This search looks for the biaxial strain in the (010) plane at which the volume per atom of TaNbO5 (Pmn2_1) comes to 13.974 Å³, within 0.030 Å³. Each run uses PET-MAD-S 1.6+D3(BJ) in UPET. Only the values -1.5, -0.75, 0, +0.75 and +1.5 % can be sampled in the calculations.

We start at -0.75 %. The result is 13.671 Å³. The value so far is too low. We know that stretching a crystal usually gives it more volume. The next run therefore used +0.75 %. It gave 13.966 Å³. The result is within the tolerance, so the search stops. In total we made two runs.